The task is to find the pressure at which Si6GeSn (R3m) has a lattice parameter c of 9.636 Å, within 0.006 Å, using PET-MAD-S 1.6 in UPET 0.3.1. Calculations are available only at the following settings: 0, 1, 2 and 3 GPa.

The first run, at 0 GPa, gives 9.718 Å. Because pressure usually shortens the lattice parameters and the value so far is too high, 1 GPa is the setting to try next. It gives 9.677 Å. A linear estimate from the last two runs points to about 2.0 GPa. The closest setting available is 2 GPa, which gives 9.639 Å. The target of 9.636 Å is thus met within the tolerance, and the search stops here.